The aim was to find which of 15 crystals of space group P-3m1 that contain oxygen has an elastic constant C44 of 185.6 GPa to within 7.0 GPa. Candidates were calculated one after another with MACE 0.3.16 at the MACE-MPA-0 level. The following table lists the candidates together with their volume per atom, taken from earlier calculations.

```
candidate	volume per atom (Å³)
AlGaHg2O4	13.23
ReW2O9	14.12
La2O3	16.51
Hf2GeO6	10.37
BaAu2SnO4	19.57
GaInCu2O4	12.95
ScIn2BiO6	14.47
SrAl2SnO6	12.36
LuInCu2O4	14.63
LaAl2BiO6	13.39
GaAg2BiO4	15.50
Sc3GaCu4O8	12.76
ScIn3O6	13.68
YAl2BiO6	12.60
SrAu2SnO4	17.75
```

Earlier results for crystals of space group P-3m1 that contain oxygen show that those with a larger volume per atom mostly have a lower elastic constant C44. This trend was used to guide the choice of candidates. For BaAu2SnO4, the first candidate, the elastic constant C44 was calculated as 11.9 GPa. This result is too low, so a crystal with a smaller volume per atom was chosen next: Sc3GaCu4O8, whose volume per atom is 12.76 Å³. It gave 22.3 GPa. The result lay below the target. Accordingly, a candidate with a smaller volume per atom was selected, namely Hf2GeO6 (10.37 Å³), which gave 180.8 GPa. This crystal matches the target of 185.6 GPa within the tolerance and was accordingly taken as the result of the search.